This memo tracks a search through 13 crystals of space group Pmm2 for a transverse speed of sound of 2.7 km/s, within 0.1 km/s. Each candidate is run separately with MACE-MPA-0+D3(BJ) in MACE.

Here is the mean nearest-neighbour distance of each candidate, taken from earlier calculations:

| candidate | mean nearest-neighbour distance (Å) |
|---|---|
| ZrHfSeO3 | 2.13 |
| Al2In2Bi3P | 2.61 |
| BaSrZrTiO6 | 2.12 |
| CaZn3O4 | 2.02 |
| SrZr2PbO6 | 2.17 |
| Ca2ScNbO6 | 2.03 |
| BaHf2PbO6 | 2.20 |
| Ga2In2Sb3As | 2.63 |
| Cd8Te6SeS | 2.72 |
| Al2In2Sb3P | 2.56 |
| BaSn2PbO6 | 2.19 |
| Al2In2As3P | 2.46 |
| Al2Ga4Sb3P3 | 2.45 |

Earlier work on crystals of space group Pmm2 gives a useful rule of thumb: larger mean nearest-neighbour distance, mostly lower transverse speed of sound. That is what steers the next pick.

The first candidate is Cd8Te6SeS, and its transverse speed of sound comes out at 1.4 km/s.

That is too low, so we move to a crystal with a smaller mean nearest-neighbour distance: BaHf2PbO6, at 2.20 Å. It gives 3.0 km/s.

That is too high, so we move to a crystal with a larger mean nearest-neighbour distance: Al2Ga4Sb3P3, at 2.45 Å. It gives 2.7 km/s.

That matches the target of 2.7 km/s, and the search ends with this crystal.